**Finding the pressure that gives AlGa2InSb4 (Pmm2) a chosen band gap**

For AlGa2InSb4 (Pmm2), we look for the pressure that gives a band gap of 1.310 eV within 0.020 eV. The band gap is calculated with HSE06, using VASP 6.6.1. The crystal structures were relaxed beforehand with a different method, r2SCAN. For this question, the set of allowed settings is fixed: 0, 2, 4 and 6 GPa.

At 0 GPa, the first run gives 0.950 eV.
The result of the first run, made at the edge of the range of settings, was below the target. This leaves settings on one side only. Of these, 2 GPa is run next, with the result 1.201 eV.
The target is not yet reached, but the direction is correct. The next setting is 6 GPa, which gives 1.371 eV.
A linear estimate from the last two runs puts the target near 4.6 GPa. We use the closest available setting, 4 GPa. It gives 1.316 eV.
The target is reached at 4 GPa, where the result is 1.316 eV. This required four runs.